The question addressed is which of 10 crystals of space group I-4 that contain sulfur has a band gap of 0.799 eV, within 0.050 eV. The band gap is calculated one candidate at a time with PBEsol in Quantum ESPRESSO. Values of formation energy from earlier calculations are given below for each candidate.

| candidate | formation energy (eV/atom) |
|---|---|
| MoSnS4 | -0.302 |
| AlInCu2S4 | -0.675 |
| ZrSnS4 | -0.737 |
| GaInHgS4 | -0.528 |
| BeSO4 | -1.944 |
| Ag2HgGeS4 | -0.239 |
| TiSnS4 | -0.679 |
| ZnAg2GeS4 | -0.399 |
| HfSnS4 | -0.748 |
| Al4SeC2S | -0.489 |

In choosing candidates, use is made of earlier results for crystals of space group I-4 that contain sulfur, in which a smaller band gap was mostly found where the formation energy was higher.

A first calculation was made for GaInHgS4, giving 1.286 eV. Since the result was too high, ZnAg2GeS4 was chosen next for its higher formation energy of -0.399 eV/atom. A value of 0.813 eV was obtained. With this result, the crystal sought is identified, and the search is stopped.